Our task is to find a crystal. It should have a surface energy of 0.35 J/m², within 0.04 J/m². The candidates are 12 films that contain cadmium, and we calculate them one by one with PBE in the unnamed code.

The next table shows one known value per candidate. It is the mean nearest-neighbour distance, taken from earlier calculations.

| candidate | crystal structure | film | mean nearest-neighbour distance (Å) |
|---|---|---|---|
| Cd2SiO4(010) | Pbam | 9.7 Å | 1.925 |
| CdPbTeS(11-20) | R3m | 8.5 Å | 2.607 |
| Zn3CdS4(11-20) | P3m1 | 3.9 Å | 2.291 |
| MgCdTe2(11-20) | R3m | 11.6 Å | 2.793 |
| Cd5Se2S3(010) | Cm | 8.5 Å | 2.534 |
| ZnCd3O4(010) | C2/m | 8.2 Å | 2.151 |
| CdSb(010) | Pbca | 8.4 Å | 2.823 |
| CdS(11-20) | wurtzite | 6.3 Å | 2.501 |
| ZnCdTe2(11-20) | P3m1 | 9.0 Å | 2.695 |
| ZnCdTeSe(11-20) | R3m | 6.6 Å | 2.536 |
| ZnCdSe2(11-20) | R3m | 16.8 Å | 2.510 |
| Na2CdSi(110) | F-43m | 4.9 Å | 2.804 |

Earlier work on films that contain cadmium gives us a hint. If the mean nearest-neighbour distance is larger, the surface energy is mostly lower. We follow this hint when choosing.

First we calculate Cd2SiO4(010). The result is 1.08 J/m².

The result is above what we want. We turn to Cd5Se2S3(010), which has a larger mean nearest-neighbour distance of 2.534 Å. Its calculation gives 0.30 J/m².

A straight line through the last two results puts the target at a mean nearest-neighbour distance of about 2.495 Å. Of the remaining candidates, CdS(11-20) comes nearest (2.501 Å), and it gives 0.35 J/m².

This is the crystal we were looking for. The search stops here.